At what biaxial strain in the (001) plane does SiGe4Sn3 (Cm) arrive at a strain normal to the plane of -0.374 %, give or take 0.080 %? The search below answers this with PBEsol calculations in the unnamed plane-wave code. Runs are available at -1, -0.5, +0.5 and +1 % and at no other settings.

To begin with, a run at -0.5 % gives 0.380 %. So far the result is too high. Physics offers a guide here: a crystal that is stretched in a plane usually gets thinner across it. Following that hint, the next run uses +1 % and yields -0.757 %. A straight line through the last two runs reaches the target at about +0.49 %. The nearest available setting is +0.5 %, which gives -0.405 %. This is within the tolerance of the target value, so no further runs are needed.

The table below lists every run described above, in the order in which it was carried out.

```
strain (%),normal strain (%)
-0.5,0.380
1,-0.757
0.5,-0.405
```